Which of 11 films that contain zinc has a surface energy of 1.572 J/m², within 0.050 J/m²? To answer this, the surface energy is calculated candidate by candidate at the r2SCAN+rVV10 level using the unnamed plane-wave code. For each candidate, the mean nearest-neighbour distance is already available from earlier calculations and is reported below.

```
candidate	crystal structure	film	mean nearest-neighbour distance (Å)
Zn4TeSe2S(11-20)	P3m1	10.0 Å	2.384
LaZnPO(100)	P4/nmm	12.0 Å	2.348
MgZnTe2(110)	I-42d	11.1 Å	2.642
Mg2ZnO3(010)	Immm	8.6 Å	2.093
Y2ZnNiO6(11-20)	R-3	5.4 Å	1.932
MgZnO2(010)	Pmc2_1	11.2 Å	1.924
ZnS(11-20)	wurtzite	5.8 Å	2.267
MgZn2Te3(11-20)	P3m1	6.7 Å	2.619
Mg2ZnHgO4(010)	Amm2	15.9 Å	1.968
ZrZnN2(11-20)	P3m1	8.2 Å	1.964
InGaZnO4(11-20)	R3m	6.7 Å	1.929
```

Among films that contain zinc, previous calculations show that a larger mean nearest-neighbour distance generally accompanies a lower surface energy. The selection is informed by this correlation.

The first candidate, Mg2ZnHgO4(010), gives a surface energy of 0.896 J/m². As this falls short of the target, a crystal with a smaller mean nearest-neighbour distance is chosen next: InGaZnO4(11-20), with 1.929 Å, which gives 1.403 J/m². With the value too low, a smaller mean nearest-neighbour distance is sought, and MgZnO2(010) (1.924 Å) is selected. It returns 1.574 J/m². As this matches the target within the tolerance, the crystal sought has been found and the search terminates.